We determine the pressure for which the band gap of AlB2N3 (Fmm2) equals 2.151 eV within 0.009 eV, and we do so by running PBE calculations in SIESTA 5.4.2. For the geometry, we rely on a prior relaxation with rev-vdW-DF2. Only the settings 0, 0.5, 1 and 1.5 GPa are open to us for calculations.

At 0 GPa, our first run yields 2.272 eV.

I start at one end of the range, and the result is too high. This leaves settings on one side only. With 1 GPa, the value becomes 2.149 eV.

The result falls within the tolerance, so no further run is needed.